This record addresses the following question: which of 12 crystals of four elements has a volume per atom of 15.57 Å³, within 0.50 Å³? The volume per atom is calculated for one candidate at a time with PBE in VASP 6.6.1.

For every candidate, the mean atomic mass is available in advance, as shown here.

```
candidate              mean atomic mass (u)
HfSiSn2O8 (Immm)                      47.67
Zn5TeSe2S2 (R3m)                      67.66
CoNi2IrSi8 (P2/m)                     49.43
Mn6GeSnC2 (P4/mmm)                    54.50
VNiRu2Si2 (Pmc2_1)                    61.32
Tb6Y4Al3Co (P6_3/mmc)                103.51
La2LuAlO6 (R-3)                       57.58
Zn2Cd3SnO6 (P3m1)                     56.89
MnGaNi3Si (Pmma)                      54.80
CuSnPF (P4/mmm)                       58.06
Pr2Nd2Cr2As5 (P-3m1)                  95.35
LuScAl2O6 (R3)                        36.99
```

Earlier results for crystals of four elements show that those with a higher mean atomic mass mostly have a larger volume per atom. This guides the choice of the next candidate.

For CoNi2IrSi8, the first crystal calculated, the volume per atom is 13.80 Å³. Too low, so the search moves to a higher mean atomic mass. MnGaNi3Si, with 54.80 u, gives 11.75 Å³. Contrary to the tendency assumed, MnGaNi3Si gives a result further from the target. Other factors besides the mean atomic mass evidently play a part. Since the result is below target, Zn5TeSe2S2 is chosen for its higher mean atomic mass of 67.66 u. It gives 23.33 Å³. A straight line through the last two results puts the target at a mean atomic mass of about 59.04 u. Of the remaining candidates, CuSnPF comes nearest (58.06 u) and gives 17.87 Å³. To bring the result down, a crystal with a lower mean atomic mass is chosen, namely Zn2Cd3SnO6 at 56.89 u, and it yields 15.85 Å³. The result is close enough to 15.57 Å³, so this is the crystal that was looked for. The search took five runs.